Among 13 crystals that contain aluminium, which one has an effective hole mass of 0.197 mₑ, to within 0.030 mₑ? Candidates are calculated one after the other with r2SCAN in GPAW 26.7.0. The atomic positions and cell parameters were fixed at the result of a preceding relaxation with PBE. The following table gives the minimum direct gap of each candidate, taken from previous calculations.

```
candidate   structure  minimum direct gap (eV)
AlGaSbP           R3m                      0.7
AlGa5As2P4       P3m1                      1.2
Al4AsP3         P-43m                      1.6
AlGaInAs3        P3m1                      0.4
Al4GaP5           I-4                      2.4
Al2Ga3InP6         Pm                      1.8
Al5InN6            R3                      3.4
AlGa7As8           Cm                      0.8
Al2SeS         Pmn2_1                      2.1
AlGa3AsP3          Cm                      1.8
AlGa5As6           Cm                      0.8
AlGaIn2N4          Pm                      1.0
Ba2NbAlO6       Fm-3m                      3.4
```

The selection of candidates is guided by earlier results for crystals that contain aluminium, in which a larger minimum direct gap mostly goes with a larger effective hole mass.

The first calculation is carried out for Al2Ga3InP6 and yields an effective hole mass of 0.405 mₑ. Being above the target, this result points to a crystal with a smaller minimum direct gap. AlGa5As2P4, whose minimum direct gap is 1.2 eV, gives 0.215 mₑ. This crystal is therefore the one sought, and the search ends after two runs.